The question is at which biaxial strain in the (0001) plane the density of HgS (P3_221) reaches 8.461 g/cm³, within 0.020 g/cm³. I answered it with PET-OMat-S+D3(BJ) calculations in UPET 0.3.1. Settings other than -3, -2, -1 and 0 % cannot be run.

Run one, at −1 %: 8.258 g/cm³. The value so far is too low. Since stretching a crystal usually lowers its density, the next run was −2 %, which gave 8.360 g/cm³. The linear estimate from the last two runs is about −3.0 %. The closest setting available is −3 %, giving 8.467 g/cm³. That is within the tolerance of the target, so the search ends here.